## Crystals that contain nickel: looking for a chosen density

We look for a crystal with a density of 11.0 g/cm³, give or take 0.1 g/cm³, among 13 crystals that contain nickel. The density is computed for one candidate after another, with PBE in CP2K 2026.2.

The mean atomic mass of each candidate is known beforehand and is shown below.

```
candidate     structure  mean atomic mass (u)
In3Ni2            P-3m1                 92.37
Ni4Si3Ge             Pm                 48.96
NiAgSe2S2          P2/m                 64.77
TiNi2Au         Heusler                 90.56
AlNi2Mo         Heusler                 60.08
Ti2CoNi3Si6        Amm2                 41.60
TiNiGe             Pnma                 59.73
Ti3NiSi4             Pm                 39.33
Ti3Al6Ni2W         P2/m                 50.56
LiNiSe2S2          P2/m                 47.95
ZrNiSi2Ge2         F222                 58.56
MnNi             P4/mmm                 56.82
TiNbAl3NiRu4       Amm2                 68.47
```

Among crystals that contain nickel, a higher mean atomic mass has mostly gone with a higher density in earlier results. We use that to guide the choice.

1. Our first calculation is for Ti3Al6Ni2W and gives 5.7 g/cm³.
2. Below the target. TiNi2Au has a higher mean atomic mass, 90.56 u, and gives 11.0 g/cm³.

That fits the target of 11.0 g/cm³, so this crystal is the answer.